My goal was a mean nearest-neighbour distance of 2.5959 Å for HfSeS (R3m), within 0.0004 Å, by adjusting the strain along [1-100] under uniaxial stress. I did the calculations in VASP at the r2SCAN+D3(BJ) level. Of all the settings, only -2.4, -1.2, 0, +1.2 and +2.4 % are open to me for runs.

I began with -2.4 %, which gave 2.5758 Å. The last result was too low, and since stretching a crystal usually moves its atoms apart, 0 % was the sensible next setting. That run gave 2.5961 Å. Close enough to the target, so I stopped here.